The question here is which of 12 crystals that contain sulfur has a density of 2.76 g/cm³ to within 0.10 g/cm³. We calculate the density candidate by candidate with PBEsol, using the unnamed code. Below, the candidates are listed together with their known mean atomic mass.

```json
[
  {"candidate": "SnPbSeS (P2_1/m)", "mean atomic mass (u)": 109},
  {"candidate": "GaAg2BSe3S (P1)", "mean atomic mass (u)": 71},
  {"candidate": "Ag8SO3 (F-43m)", "mean atomic mass (u)": 79},
  {"candidate": "Zr3HfS8 (P1)", "mean atomic mass (u)": 59},
  {"candidate": "CuS (zinc blende)", "mean atomic mass (u)": 48},
  {"candidate": "Ge3TeSeS (Cm)", "mean atomic mass (u)": 76},
  {"candidate": "Be4SO3 (P-43m)", "mean atomic mass (u)": 15},
  {"candidate": "Pb2SeS (R-3m)", "mean atomic mass (u)": 131},
  {"candidate": "TiZnCu2S4 (I-4)", "mean atomic mass (u)": 46},
  {"candidate": "Cd4Hg2Se5S (P3m1)", "mean atomic mass (u)": 106},
  {"candidate": "InS (I4/mcm)", "mean atomic mass (u)": 73},
  {"candidate": "MgCdTeS (Cm)", "mean atomic mass (u)": 74}
]
```

Among crystals that contain sulfur, a higher mean atomic mass has mostly gone together with a higher density in earlier results. This trend guides which candidate we try next.

The first candidate is GaAg2BSe3S, with a density of 5.75 g/cm³. To bring the result down, we pick a crystal with a lower mean atomic mass, namely Be4SO3 (15 u), and obtain 2.82 g/cm³. That result lies within the tolerance, which makes this crystal the one sought. The search took two runs in total.